Picking a crystal by formation energy from among crystals that contain tungsten

The question here is which of 9 crystals that contain tungsten has a formation energy of -2.042 eV/atom, within 0.070 eV/atom. We calculate the formation energy one candidate at a time with PBE in CP2K 2026.2.

To guide the choice we have the mean atomic mass for all candidates, as listed here.

| candidate | structure | mean atomic mass (u) |
|---|---|---|
| WMoO6 | Pmm2 | 46.97 |
| W3MoSe12 | P4/mmm | 99.70 |
| WPbO5 | Pc | 67.29 |
| NbWSi4 | Cmmm | 64.85 |
| WSnO4 | P4/mmm | 61.09 |
| Ta2Nb2WB5 | R-3m | 78.56 |
| TiWN2 | P-3m1 | 64.93 |
| HfWO5 | Pm | 63.19 |
| CrWB2 | Amm2 | 64.36 |

To choose the next candidate, we lean on earlier results for crystals that contain tungsten, which show that those with a higher mean atomic mass mostly have a higher formation energy.

The first candidate is CrWB2, which gives -0.429 eV/atom.

The result exceeds the target. The next choice, WMoO6, has a lower mean atomic mass of 46.97 u and gives -2.084 eV/atom.

This is the one, so we stop the search here.